Finding a suitable entropy at 298 K among crystals that contain molybdenum

One by one, 14 crystals that contain molybdenum are calculated with PET-OMAD-S in UPET 0.3.1, with the goal of finding an entropy at 298 K of 24.4 J/(K·mol of atoms) within 0.5 J/(K·mol of atoms).

Each candidate's volume per atom is known from earlier calculations. These values are shown below.

| candidate | structure | volume per atom (Å³) |
|---|---|---|
| WMoC2 | P-3m1 | 10.316 |
| Ni4Mo | I4/m | 11.245 |
| Al5Mo | P6_322 | 15.128 |
| Nb3Mo | Fm-3m | 16.871 |
| Al3Mo2 | I4/mmm | 15.153 |
| MoSi2 | I4/mmm | 13.276 |
| CrMo3 | Fm-3m | 14.360 |
| CaMoS4 | I4_1/a | 22.862 |
| Mo3Si | Pm-3n | 14.348 |
| VMo3 | Fm-3m | 14.703 |
| TiMo3 | Cmmm | 15.346 |
| MoSiGe | I4mm | 14.030 |
| W3Mo | Fm-3m | 15.613 |
| Mo3Ge | Pm-3n | 14.755 |

The choice of candidates is guided by earlier results for crystals that contain molybdenum, in which a larger volume per atom usually came with a higher entropy at 298 K.

The first candidate is CrMo3, and its entropy at 298 K comes out as 27.9 J/(K·mol of atoms). Being above the target, this result leads us to MoSi2, which has a smaller volume per atom of 13.276 Å³. The calculation returns 20.2 J/(K·mol of atoms). Drawing a straight line through the two most recent results, the target corresponds to a volume per atom of roughly 13.867 Å³. Of the candidates left, MoSiGe (14.030 Å³) is nearest, and its result is 24.6 J/(K·mol of atoms). That crystal meets the target within the tolerance, so the search concludes here, having taken three runs.